### Screening crystals of space group P-4 that contain oxygen by density

There are 12 crystals of space group P-4 that contain oxygen to choose from, and the one wanted has a density of 2.326 g/cm³, to within 0.200 g/cm³. Its density is found by calculations with MACE-MPA-0 in MACE, done for one candidate after another.

For every candidate, the mean atomic mass is already available, as shown below.

| candidate | mean atomic mass (u) |
|---|---|
| HfSi3O8 | 33 |
| SrCa3Ti2Pb2O12 | 45 |
| TiSi3O8 | 22 |
| Sr3CaHf2Sn2O12 | 54 |
| Ba2Ca2HfTi3O12 | 43 |
| Sr3CaTi2Pb2O12 | 50 |
| La2Y2ScAl3O12 | 39 |
| ScGaN2O8 | 23 |
| La2Y2Sc3AlO12 | 40 |
| Si3SnO8 | 28 |
| Ba2Ca2Hf3TiO12 | 57 |
| SrCa3Hf2Sn2O12 | 50 |

The choice of candidates was guided by a trend seen in earlier results for crystals of space group P-4 that contain oxygen: those with a higher mean atomic mass mostly have a higher density.

For the first candidate, SrCa3Hf2Sn2O12, the calculated density is 6.223 g/cm³. The result lies above the target, so ScGaN2O8 is tried next, as its mean atomic mass is lower (23 u). It gives 2.967 g/cm³. The value is too high. The next choice is therefore TiSi3O8, which has a lower mean atomic mass of 22 u, and its result is 2.083 g/cm³. Taking the results so far together with the rule that guided the search, the crystal we were looking for should have a mean atomic mass between 22 u and 23 u. None of the remaining candidates falls in that range, so the search ends here without a match. The closest result was that of TiSi3O8, at 2.083 g/cm³.